Selecting a crystal from crystals that contain tantalum by its formation energy

The aim is to find which of 9 crystals that contain tantalum has a formation energy of -0.58 eV/atom, within 0.03 eV/atom. The formation energy is calculated for one candidate at a time, with PBEsol in GPAW.

The volume per atom of each candidate is known from earlier calculations. The following table lists these values.

| candidate | structure | volume per atom (Å³) |
|---|---|---|
| HfTaVSi6 | P2 | 14.3 |
| TaW3 | Cmmm | 16.1 |
| ZrTa5C6 | P-3m1 | 11.2 |
| HfTa8AlC6 | P-6m2 | 13.0 |
| TiTaSi | half-Heusler | 18.8 |
| TaW3Si8 | C2/m | 13.7 |
| Ti2Ta2Si3Ge | Pmm2 | 15.2 |
| YTaW3Mo | R3m | 18.1 |
| TaW2Si4Ge2 | Cm | 14.2 |

The choice of candidates rests on earlier results for crystals that contain tantalum. In these, the formation energy is mostly higher where the volume per atom is larger. The search starts with TaW2Si4Ge2, which gives -0.33 eV/atom. Since the result is too high, HfTa8AlC6 is chosen next for its smaller volume per atom of 13.0 Å³. It yields -0.60 eV/atom. With this result, the target of -0.58 eV/atom is met within the tolerance. The crystal sought has thus been found.